Which strain along [100] under uniaxial stress gives Ti3NbO8 (C2/m) the wanted uniaxial stress

At which strain along [100] under uniaxial stress does the uniaxial stress of Ti3NbO8 (C2/m) reach 2.97 GPa, within 0.30 GPa? We answer this with MACE-MPA-0 calculations in MACE. The available runs cover -2.4, -1.2, +1.2 and +2.4 % and no other settings.

A first run at -2.4 % returns -2.69 GPa. The current result is too low, and more stretching needs more tensile stress. The next run therefore uses -1.2 % and yields -1.38 GPa.

The last two runs, joined by a straight line, point to roughly +2.8 %. At +2.4 %, the nearest available setting, the result is 3.03 GPa. The target of 2.97 GPa is met within the tolerance, so no further run is needed.